### Screening crystals that contain potassium by effective hole mass

Which of 15 crystals that contain potassium has an effective hole mass of 1.114 mₑ, within 0.060 mₑ? We calculate the effective hole mass for one candidate at a time, with PBEsol in VASP. The table below lists the minimum direct gap of every candidate, taken from earlier calculations.

```
candidate  structure  minimum direct gap (eV)
K2HgF4        I4/mmm                      3.3
K2S             Pnma                      2.3
K2LuCuI6       Fm-3m                      1.7
KAuSe           Cmcm                      2.0
KLiTaNbS6         R3                      0.7
KNaAl2Te4       I422                      1.5
K2HF          P4/mmm                      3.9
KLaHf2O6       I-42m                      4.1
KInTe2        I4/mcm                      1.1
KLaZr2O6       I-42m                      3.7
CsK3Se6           Cm                      0.9
KS          P6_3/mmc                      1.6
KZnSb         P6_3mc                      0.3
KTeCN           Pbcm                      2.7
CsKCl2          Cmcm                      4.6
```

Among crystals that contain potassium, a larger minimum direct gap mostly goes with a larger effective hole mass, according to earlier results. This helps us choose. We start with K2HgF4. Its effective hole mass comes out as 0.845 mₑ. That is too low, so the next crystal should have a larger minimum direct gap: K2HF, with 3.9 eV. It gives 1.170 mₑ. That matches 1.114 mₑ closely enough, and we have found our crystal.